Locating a prescribed minimum direct gap within a set of crystals of three elements

We seek a crystal with a minimum direct gap of 2.2 eV, within 0.1 eV, among 10 crystals of three elements. Each candidate is calculated in turn with PBE, using VASP. The geometries used here come from an earlier relaxation with LDA. The following table gives the known mean atomic mass of each candidate.

```
candidate,structure,mean atomic mass (u)
Pb2TeSe,R-3m,155
Zr3HfSe8,P-4m2,90
Ta3SbO10,Pmm2,59
VInO4,Cmcm,38
GaAlSb2,R3m,85
GeSnTe2,R3m,112
RbGaF4,I-4m2,39
Ca3W2O9,R-3c,45
LiAsO3,R-3,26
Cd3HgTe4,P-43m,131
```

For crystals of three elements, the minimum direct gap has mostly decreased as the mean atomic mass increased in earlier results. The choice of the next candidate follows this pattern. The first candidate is RbGaF4. Its minimum direct gap comes out as 5.3 eV. This result is too high. A crystal with a higher mean atomic mass is taken next. This is Cd3HgTe4, with a mean atomic mass of 131 u, and it gives 0.4 eV. A straight line through the last two results puts the target at a mean atomic mass of about 97 u. Of the remaining candidates, Zr3HfSe8 comes nearest, with 90 u. It gives 0.3 eV. Contrary to the expected trend, Zr3HfSe8 takes the value further from the target. This shows that the mean atomic mass is not the only factor. The search continues. Since the result is too low, a candidate with a lower mean atomic mass is chosen. Ta3SbO10 has a mean atomic mass of 59 u and gives 2.2 eV. This crystal is therefore the one sought, and the search ends.